Locating a target band gap among crystals that contain lead

The question here is which of 10 crystals that contain lead has a band gap of 4.50 eV, within 0.10 eV. The band gap is calculated with PBE0 in VASP 6.6.1, one candidate at a time. The crystal structures had been relaxed beforehand with PBE.

The candidates and their known mean atomic mass are these:

| candidate | structure | mean atomic mass (u) |
|---|---|---|
| PbSe | zinc blende | 143 |
| YTaPb2S6 | C2/m | 88 |
| Ba2SnPbO6 | Fm-3m | 70 |
| Ti2SnPb3O9 | Cm | 65 |
| Ba6SnPbO2 | Fm-3m | 118 |
| Cs2SnPbI6 | Pmn2_1 | 135 |
| CsPbI3 | P4/mbm | 144 |
| Li8PbO6 | R-3 | 24 |
| HfTiPb2O6 | P4mm | 74 |
| SrTi2PbO6 | I4mm | 49 |

Earlier results for crystals that contain lead show that those with a higher mean atomic mass mostly have a smaller band gap. This guides the choice of the next candidate.

The search opens with Ba6SnPbO2, whose band gap is 0.49 eV.

This is too low, so we turn to a crystal with a lower mean atomic mass: Li8PbO6, with 24 u. It gives 4.44 eV.

The result agrees with 4.50 eV within the tolerance, so this is the crystal that was sought.